Among 12 crystals that contain carbon, we searched for one with a minimum direct gap of 2.49 eV, within 0.10 eV, calculating the minimum direct gap with HSE06 in the unnamed plane-wave code for one candidate at a time.

The table below gives the known mean atomic mass of each candidate.

| candidate | structure | mean atomic mass (u) |
|---|---|---|
| ScAl3C3 | P6_3/mmc | 23.13 |
| Al4C3 | R-3m | 20.57 |
| ScIn3C3 | P6_3/mmc | 60.78 |
| Na2CO3 | P6_3/mmc | 17.66 |
| Mg2C3 | C2/m | 16.93 |
| ScGa3C3 | P6_3/mmc | 41.45 |
| Mg2C | antifluorite | 20.21 |
| Ca2C | antifluorite | 30.72 |
| TiSiC2 | P-4m2 | 24.99 |
| YIn3C3 | P6_3/mmc | 67.06 |
| LuIn3C3 | P6_3/mmc | 79.35 |
| SiC | P6_3mc | 20.05 |

Previous results on crystals that contain carbon showed the mean atomic mass and the minimum direct gap mostly moving in opposite directions, those with a higher mean atomic mass having a smaller minimum direct gap. This guided the search. First, 4.38 eV was obtained for SiC. The result exceeded the target, so a candidate with a higher mean atomic mass was calculated next. For ScGa3C3, with 41.45 u, the result was 2.47 eV. This value fell within the tolerance, so the crystal was accepted and the search was concluded.